# Which of the films that contain oxygen has the wanted electron affinity

Which of 9 films that contain oxygen has an electron affinity of 4.7 eV, within 0.1 eV? We calculate the electron affinity one candidate at a time with r2SCAN in GPAW. Earlier calculations give the band gap of each candidate. They are listed below.

```
candidate,crystal structure,film,band gap (eV)
CsAuO(100),Cmcm,11.6 Å,1.6
ZnO(110),zinc blende,9.7 Å,1.5
SiO2(110),rutile,5.9 Å,5.1
NbSi2BiO8(100),I-4m2,3.4 Å,1.4
YAsO4(001),I4_1/a,11.1 Å,4.6
ZrO2(110),I4_1/amd,7.1 Å,3.8
Sr2MgWO6(100),I4/m,11.1 Å,2.2
BaO2(001),I4/mmm,10.1 Å,2.8
BaTeO3(001),P2_1/m,13.5 Å,3.0
```

Among films that contain oxygen, band gap and electron affinity mostly move in opposite directions: a larger band gap tends to mean a smaller electron affinity. This guides our choice.

The search begins with Sr2MgWO6(100). The result is 3.4 eV. This is too low, so we pick a crystal with a smaller band gap: ZnO(110), at 1.5 eV. It gives 4.5 eV. A line through the last two points suggests a band gap of roughly 1.4 eV. Among those left, NbSi2BiO8(100) is closest at 1.4 eV and gives 5.3 eV. The search ends without a match. The results so far and the search rule point to a band gap between 1.4 eV and 1.5 eV. No untried candidate lies in that range. The closest result was for ZnO(110), at 4.5 eV.